# Finding the share of Cd replaced by Hg that gives Cd8Te6SeS (Pmm2) a chosen formation energy

We want the share of Cd replaced by Hg that brings the formation energy of Cd8Te6SeS (Pmm2) to -0.257 eV/atom, to within 0.010 eV/atom. Calculations with MACE-MPA-0+D3(BJ) in MACE are used to find it. The available settings are 0, 37.5, 50, 75 and 100 %. Calculations at any other setting cannot be requested.

The first run, at 75 %, gives -0.188 eV/atom. The value is too high. With only one run we cannot tell the direction, so we try 37.5 % next and get -0.304 eV/atom. Drawing a straight line through the last two results, we expect the target near 53 %. We run the closest available setting, 50 %, and get -0.262 eV/atom. That is close enough to -0.257 eV/atom to fall within the tolerance, and the search stops after three runs.